The question is which of 15 crystals that contain gallium has a transverse speed of sound of 3.164 km/s, within 0.070 km/s. I calculate the transverse speed of sound for one candidate at a time with PET-MAD-S 1.6 in UPET.

I use the known mean atomic mass of each candidate, given in this table:

```
candidate      structure  mean atomic mass (u)
Sc2AlGa3In2N8       C2/m                    42
GaIn2As3            Imm2                    87
ScAl3Ga4P8          Fmm2                    41
AlGaSe3             C2/m                    67
Y4AlGa3N8            P-4                    44
GaBP2               P3m1                    36
Ga2InN3            I-4m2                    49
GaAlAs2             P3m1                    62
Ga3As2N             P3m1                    62
GaIn2N3            I-4m2                    57
AlGa3F12           Im-3m                    29
GaIn2AsP2           P3m1                    73
Al2GaSbAs2          P3m1                    66
Ga6Sb4AsP             Cm                    84
GaIn2N3             Imm2                    57
```

In earlier results for crystals that contain gallium, the ones with a higher mean atomic mass have mostly shown a lower transverse speed of sound. This guides which candidate I try next.

I start with Sc2AlGa3In2N8. Its transverse speed of sound comes out as 4.209 km/s. Since the result exceeds the target, I choose AlGaSe3, with a higher mean atomic mass of 67 u. It yields 2.592 km/s. Too low. The next candidate has a lower mean atomic mass: Ga2InN3 (49 u). The result is 3.648 km/s. Too high. The next candidate has a higher mean atomic mass: Ga3As2N (62 u). The result is 2.733 km/s. The last value is too low. I continue with GaIn2N3 (I-4m2), whose mean atomic mass of 57 u is lower, and get 3.210 km/s. The result is close enough to 3.164 km/s, so this crystal is my answer.